We calculate the volume per atom of Y6ScInN8 (C2/m) with PET-MAD-S 1.6 in UPET at several values of the strain along [001] under uniaxial stress, and stop when it reaches 14.166 Å³ within 0.020 Å³. At present the workflow accepts just the settings -2.4, -1.2, 0, +1.2 and +2.4 %.

At 0 %, the first calculation yields 14.031 Å³. The last run leaves the value too low. It is known that stretching a crystal usually gives it more volume. Accordingly, the next run takes +1.2 %, giving 14.130 Å³. The change goes the right way but does not reach the target yet. A run further on, at +2.4 %, gives 14.230 Å³. No setting meets the tolerance. The neighbouring settings +1.2 % and +2.4 % bracket 14.166 Å³, and +1.2 % comes closest with 14.130 Å³. Interpolating linearly between them puts the target at about +1.6 %.